There are 10 crystals that contain oxygen to choose from. The target is a density of 2.0 g/cm³, with a tolerance of 0.1 g/cm³. The candidates are calculated one after another with PBEsol in Quantum ESPRESSO 7.5. The table below shows the known mean atomic mass of each candidate.

```
candidate            mean atomic mass (u)
Mn2CdGeO6 (P-3m1)                    39.1
Na2MoO3 (C2/m)                       31.7
YTi2AuO6 (Pmn2_1)                    47.8
KLiH2O2 (P-4m2)                      13.3
ZrHfV2O8 (C222)                      41.6
Fe2PbS2O (Pmmn)                      66.5
V2InAgO6 (P4/mmm)                    42.1
Ba3Sc2O5F2 (I4/mmm)                  51.7
Li2TaNbO6 (Amm2)                     38.4
KSrTaNbO6 (F-43m)                    49.7
```

Earlier results for crystals that contain oxygen show a trend. Those with a higher mean atomic mass mostly have a higher density. We use this to guide the choice. The first crystal to be calculated is Mn2CdGeO6. It gives 5.8 g/cm³. The value lies above the target. A crystal with a lower mean atomic mass is therefore next. This is KLiH2O2, at 13.3 u. The result is 2.0 g/cm³. This crystal meets the target. No further candidates need to be checked.